# Selecting among crystals that contain gallium by mean nearest-neighbour distance

Using WC in SIESTA, we calculate the mean nearest-neighbour distance of 16 crystals that contain gallium one by one until a value of 1.9034 Å, within 0.0400 Å, is found.

For each candidate, the mean atomic mass is available in advance, as listed below.

```
candidate        structure  mean atomic mass (u)
GaInSb2              F-43m                107.02
Sc2AlGaN4               Cm                 30.33
AlGaAsP                R3m                 50.65
Ga5InSb3AsP2            Cm                 80.47
Al2GaB3N6             P3m1                 20.01
AlGaAu        half-Heusler                 97.89
Al3GaTe3Se            Immm                 76.55
LiGa3In3Bi            P4mm                 96.19
GaGeBiTe4            I-4m2                123.10
GaInSbP                 Cm                 84.32
GaIn2AsP2             Imm2                 72.71
Al2Ga3InAs5N            Cm                 63.88
GaInAsP                R3m                 72.61
GaCuO2                R-3m                 41.32
GaBi           zinc blende                139.35
GaIn3As4             P-43m                 89.23
```

Earlier results for crystals that contain gallium show that those with a higher mean atomic mass mostly have a larger mean nearest-neighbour distance. This guides the choice of candidates.

1. For Al2GaB3N6, the first candidate, the mean nearest-neighbour distance comes out as 1.6671 Å.
2. Since the result falls short of the target, the next candidate has a higher mean atomic mass. This is GaCuO2 (41.32 u), which gives 1.8842 Å.

This crystal meets the target, and no further candidates are examined.